## A worked example: screening point defects in crystals that contain chlorine by substitution energy

Which of these 14 point defects in crystals that contain chlorine has a substitution energy of 4.033 eV, to within 0.200 eV? To find out, we calculate the substitution energy for one candidate at a time, using PET-OMat-S+D3(BJ) in UPET 0.3.1. Earlier calculations give us the change in volume per atom of every candidate. These values are collected in the following table.

<table>
<tr><th>candidate</th><th>crystal structure</th><th>defect</th><th>change in volume (%)</th></tr>
<tr><td>CaCl2</td><td>Pnnm</td><td>Te-doped, cell of 24 atoms</td><td>2.465</td></tr>
<tr><td>Bi2BrClO2</td><td>P4mm</td><td>Hf-doped, cell of 24 atoms</td><td>-1.748</td></tr>
<tr><td>MgCl2</td><td>CdI2 type</td><td>Ag-doped, cell of 27 atoms</td><td>1.069</td></tr>
<tr><td>Na4AgCl5</td><td>Immm</td><td>Se-doped, cell of 30 atoms</td><td>1.242</td></tr>
<tr><td>CdCl2</td><td>P-4m2</td><td>Cu-doped, cell of 24 atoms</td><td>-3.468</td></tr>
<tr><td>BeCl2</td><td>Ibam</td><td>Se-doped, cell of 30 atoms</td><td>0.990</td></tr>
<tr><td>CsICl2</td><td>R-3m</td><td>S-doped, cell of 32 atoms</td><td>-1.241</td></tr>
<tr><td>CuAg3Cl4</td><td>P-43m</td><td>Zn-doped, cell of 32 atoms</td><td>0.873</td></tr>
<tr><td>Na2HCl</td><td>R-3m</td><td>S-doped, −0.8% biaxial strain in the (0001) plane, cell of 28 atoms</td><td>-0.723</td></tr>
<tr><td>Ba2Zr6BCl17</td><td>I4/m</td><td>S-doped, cell of 26 atoms</td><td>-0.492</td></tr>
<tr><td>HfTiCl8</td><td>P2</td><td>Nb-doped, cell of 40 atoms</td><td>-0.083</td></tr>
<tr><td>RbK2Cl3</td><td>I4/mmm</td><td>S-doped, cell of 30 atoms</td><td>0.676</td></tr>
<tr><td>Rb3BrCl2</td><td>P-6m2</td><td>Se-doped, cell of 24 atoms</td><td>0.215</td></tr>
<tr><td>Ti2BrN2Cl</td><td>R3m</td><td>S-doped, cell of 24 atoms</td><td>-0.845</td></tr>
</table>

Earlier calculations on point defects in crystals that contain chlorine show a trend that guides our choice: crystals of this kind with a larger change in volume per atom mostly have a higher substitution energy.

To begin, we calculate Se-doped Rb3BrCl2 and obtain a substitution energy of 3.023 eV. Too low. So the next pick has a larger change in volume per atom. Se-doped BeCl2, with 0.990 %, gives 3.038 eV. Since the value is too low, a crystal with a larger change in volume per atom is chosen next. This is Se-doped Na4AgCl5, with 1.242 %, and it gives 2.669 eV. The result for Se-doped Na4AgCl5 moved away from the target, against the rule of thumb. So the change in volume per atom is not all that matters here. We continue the search. Since the value is too low, a crystal with a larger change in volume per atom is chosen next. This is Te-doped CaCl2, with 2.465 %, and it gives 3.915 eV. This falls within the tolerance, so the search is complete after four runs, and this crystal is our answer.